The goal here is to find the share of Si replaced by Ge at which VW2Si6 (C2/m) has a bulk modulus of 215 GPa, within 3 GPa. We answer this with MACE-MPA-0, using MACE 0.3.16. Keep in mind that the settings are fixed in advance. Only 33.3, 50, 83.3 and 100 % can be used.

A first calculation at 83.3 % yields 161 GPa. This is too low, and a single run does not show which way to go. So a second run is made at 100 %. It gives 152 GPa. Since the last step went the wrong way, the next run is at 50 %, on the other side. The result is 180 GPa. The direction is right and the step too small. The next run, at 33.3 %, gives 213 GPa. This is within the tolerance, so the search ends after four runs.